Here we search 11 crystals that contain cadmium for an effective hole mass of 0.913 mₑ within 0.070 mₑ. We run PBEsol calculations in Quantum ESPRESSO 7.5, one candidate after the other.

The following table gives the band gap for each candidate, as obtained in earlier calculations.

| candidate | structure | band gap (eV) |
|---|---|---|
| Mg3Zn2CdSe6 | P3m1 | 1.21 |
| Ti2CdSnO6 | R3 | 1.41 |
| ZnCd3S4 | P-4m2 | 1.13 |
| AlCd2AgSe4 | I-42m | 0.70 |
| CdPbSe2 | P6_3mc | 0.97 |
| CdHg2Te3 | C2 | 0.44 |
| CaCdC2O6 | R-3 | 3.54 |
| Be3CdSeS3 | P3m1 | 2.06 |
| ZnCd4Te4Se | R3m | 0.38 |
| Be4CdSe5 | I-4m2 | 2.22 |
| Mg2Cd2TeSe3 | P3m1 | 0.87 |

Earlier results for crystals that contain cadmium suggest a trend: a larger band gap usually comes with a larger effective hole mass. The choice of candidates follows this trend.

1. For CdHg2Te3, our first candidate, the calculation gives 0.524 mₑ.
2. That is too low, so we turn to a crystal with a larger band gap: Mg2Cd2TeSe3, with 0.87 eV. It gives 0.391 mₑ.
3. Here the rule of thumb fails: Mg2Cd2TeSe3 takes us further from the target. The band gap alone does not decide the result, but we continue. We fell short, so next comes Ti2CdSnO6, whose band gap of 1.41 eV is larger. Its result is 2.737 mₑ.
4. The linear estimate gives a band gap of about 0.99 eV. The nearest candidate left is CdPbSe2, whose band gap is 0.97 eV, and its result is 0.948 mₑ.

This crystal is the one we were looking for, since its result lies within the tolerance of the target.